Debye temperature of crystals of space group R3m: search for a target value

Among 11 crystals of space group R3m, one with a Debye temperature of 619.76 K, to within 30.00 K, is sought. Each candidate is calculated in turn with PET-OMat-S+D3(BJ) in UPET. The table lists the mean nearest-neighbour distance of each candidate from earlier calculations.

```
candidate	mean nearest-neighbour distance (Å)
Cd2TeSe	2.70
Al2PN	2.02
Zn2TeSe	2.50
AlIn3Sb3P	2.59
TiSi8SnC10	1.90
Ga3In2P5	2.39
InAlSb2	2.71
B4AsP3	1.96
Hg2TeSe	2.72
GaInBiAs	2.58
Ga4In3As7	2.50
```

The choice among crystals of space group R3m is guided by earlier results. Within crystals of space group R3m, a larger mean nearest-neighbour distance mostly comes with a lower Debye temperature.

1. A first calculation for Ga4In3As7 yields 263.30 K.
2. The result falls short of the target. B4AsP3, whose mean nearest-neighbour distance is smaller at 1.96 Å, follows and gives 894.92 K.
3. With the value too high, the next candidate is Ga3In2P5, with a larger mean nearest-neighbour distance (2.39 Å). It yields 347.15 K.
4. Since the value is below the target, Al2PN is chosen for its smaller mean nearest-neighbour distance of 2.02 Å. Its result is 632.06 K.

After four runs, Al2PN gives 632.06 K, which meets the target of 619.76 K.